Which of 13 crystals that contain palladium has a volume per atom of 19.2 Å³, within 0.5 Å³? The volume per atom is computed one candidate at a time with PBE+U in VASP 6.6.1. For all candidates the mean atomic mass is known already:

| candidate | mean atomic mass (u) |
|---|---|
| VPd2O4 (P4_2/mbc) | 46.83 |
| Gd5CdPd2 (I4/mcm) | 138.94 |
| Gd2Pd3Ge2 (Pmma) | 111.29 |
| EuIn4Pd (Cmcm) | 119.61 |
| GdPdPtAs2 (P4/nmm) | 121.72 |
| EuPd2Ge (Pnma) | 109.36 |
| GdPd4B4 (P4_2/nmc) | 69.57 |
| Eu3Pd5Si (Imma) | 112.90 |
| EuPdPb (Pnma) | 155.19 |
| Gd3Ni11Pd2B2 (Cmmm) | 75.10 |
| K2Fe3PdO6 (R-3m) | 37.35 |
| Gd2Pd3Pb2 (Pbam) | 149.74 |
| GdPd2Ge (Pnma) | 110.68 |

Going by past results for crystals that contain palladium, those with a higher mean atomic mass mostly show a larger volume per atom, and the candidate is chosen accordingly. The first candidate is Gd2Pd3Ge2, with a volume per atom of 20.4 Å³. Too high. A lower mean atomic mass should help, so GdPd2Ge (110.68 u) comes next and yields 18.9 Å³. This crystal fits, so the search stops.